The goal is the biaxial strain in the (0001) plane that brings the band gap of SiC5 (P3m1) to 0.629 eV, with a tolerance of 0.040 eV. The runs use PBEsol in VASP. We can run calculations only at -1.5, -0.75, 0, +0.75 and +1.5 %.

At 0 %, the first calculation yields 1.008 eV. This is too high, and one run does not show which way to move, so the second run goes to +0.75 %. It gives 1.180 eV. The last two runs, joined by a straight line, point to roughly −1.65 %. At −1.5 %, the nearest available setting, the result is 0.619 eV. That is within the tolerance, which ends the search after three runs.